Biaxial strain in the (001) plane needed to reach a target minimum direct gap for Ge2SiN4 (Cc)

For Ge2SiN4 (Cc), runs with PBE+D3 in CP2K search for the biaxial strain in the (001) plane that brings the minimum direct gap to 2.61 eV, within 0.01 eV. Before the calculations, each structure was relaxed with PBEsol. Runs are possible only at -1.5, -1, -0.5 and 0 %.

At −1.5 %, the first run gives 2.78 eV. With the first run at a limit of the range and its value too high, the remaining choices all lie on one side. The run at −0.5 % yields 2.67 eV. Drawing a straight line through the last two points puts the target near +0.05 %, so 0 % comes next and gives 2.60 eV. This falls within the tolerance, so the search for 2.61 eV ends with three runs.